### Searching crystals of space group P2/c for a given minimum direct gap

Which of 12 crystals of space group P2/c has a minimum direct gap of 2.75 eV, to within 0.06 eV? We calculate the minimum direct gap for one candidate at a time, using PBEsol in Quantum ESPRESSO 7.5. Earlier calculations give the mean nearest-neighbour distance of each candidate, as listed in the table below.

```
candidate  mean nearest-neighbour distance (Å)
ZrGeO4                                    1.92
YNbO4                                     1.97
ZnWO4                                     1.88
NbInO4                                    1.95
TiSiO4                                    1.81
YTaO4                                     1.98
HfTiO4                                    1.94
ZrHfO4                                    2.06
LiGaW2O8                                  1.86
InAgW2O8                                  1.91
ScNbO4                                    1.94
LaNbO4                                    1.99
```

Earlier results give a useful hint here. For crystals of space group P2/c, a larger mean nearest-neighbour distance mostly goes together with a larger minimum direct gap, so we can use the mean nearest-neighbour distance of each candidate to guide the choice.

We start with YTaO4, for which the calculation gives 4.43 eV. This is too high, so we turn to a crystal with a smaller mean nearest-neighbour distance: TiSiO4, whose mean nearest-neighbour distance is 1.81 Å. It gives 2.77 eV. We have therefore found the crystal we were looking for, after two runs in total.